For Nb2O5 (Pmmn), the aim is to find the strain along [001] under uniaxial stress at which the minimum direct gap comes to 2.94 eV within 0.01 eV. Calculations with PBE, carried out in CP2K, settle the matter. All structures had first been relaxed with PBEsol, and the present calculations were carried out on these relaxed structures. It should be kept in mind that the available settings are restricted to -2, -1, 0, +1 and +2 %, and no calculation can be performed between or beyond them.

Starting at +2 %, one obtains 3.02 eV. The search began at an end of the available settings, where the result proved too high. With every remaining option on the opposite side, the natural next step was 0 %, and it produced 2.92 eV. The results at 0 % and +2 % enclose the target, and the run at +1 %, between these settings, gives 2.97 eV. Between 0 % and +1 % there is no further setting to try, and neither of them brings the result within the tolerance of the target. The closest approach is that of 0 %, which gives 2.92 eV. If the result varied linearly between the two, it would reach 2.94 eV at about +0.4 %.